Searching among crystals that contain magnesium for a crystal with a target band gap

Out of 17 crystals that contain magnesium we seek one whose band gap is 2.71 eV to within 0.20 eV, computing the band gap for one candidate at a time with PBE in GPAW 26.7.0. The structures used here had been relaxed beforehand with a different method, PBEsol. The mean atomic mass of each candidate is already known and is listed below.

| candidate | structure | mean atomic mass (u) |
|---|---|---|
| MgZnS2 | R3m | 38 |
| MgBe3O4 | Pm | 14 |
| Ca2MgBi2H4O10 | P-1 | 36 |
| CaMgTe2Se8 | I-4 | 79 |
| Mg4TeSe2S | P3m1 | 52 |
| MgSc2In2CdO8 | Pm | 42 |
| MgTi2O5 | Cmcm | 25 |
| MgAl2O4 | spinel | 20 |
| LuMg6Sc | P-6m2 | 46 |
| MgMnTe2 | P-4m2 | 84 |
| LaLuMgGe2 | Cmmm | 97 |
| MgIn3 | Cmmm | 92 |
| MgZn2TeS2 | P3m1 | 58 |
| MgS | rock salt | 28 |
| MgMnCd2S4 | Pm | 54 |
| ScAlMgO4 | R3m | 23 |
| MgTiO3 | R-3 | 24 |

Among crystals that contain magnesium, a higher mean atomic mass has mostly gone together with a smaller band gap in earlier results. The search uses this as a guide.

The first candidate is MgIn3, with a band gap of 0.00 eV. The value is too low. We move to a lower mean atomic mass and take MgMnCd2S4 (54 u), which gives 0.98 eV. Since the value is too low, the next crystal should have a lower mean atomic mass. The choice is MgS, at 28 u, and it yields 2.82 eV. The deviation is within the tolerance. The crystal sought has therefore been found after three runs.